Which of these 14 crystals of space group R3m has a volume per atom of 28.40 Å³, give or take 0.60 Å³? One candidate at a time, AM05 calculations in SIESTA 5.4.2 answer that. Each candidate's mean atomic mass is already available and listed here.

| candidate | mean atomic mass (u) |
|---|---|
| Al2Au2C3 | 69.13 |
| SrZrO3 | 45.37 |
| Ga4InAs2P3 | 63.65 |
| KLaBrN | 67.98 |
| AlCuS2 | 38.66 |
| CdHgS2 | 94.28 |
| Sb3As | 110.05 |
| MnCdSeS | 69.59 |
| ZnSiN2 | 30.37 |
| Ti3GeO8 | 28.69 |
| CaMnSeS | 51.51 |
| Al2SbAs | 62.66 |
| MgGeN2 | 31.24 |
| CuBiTe2 | 131.93 |

The choice is guided by a trend seen in earlier results for crystals of space group R3m: a higher mean atomic mass mostly goes with a larger volume per atom. The first candidate is MnCdSeS, and its volume per atom comes out as 19.45 Å³. The value falls short, so the choice falls on Sb3As, which has a higher mean atomic mass of 110.05 u. It gives 28.34 Å³. With that, the search is over, since this crystal meets the target within tolerance.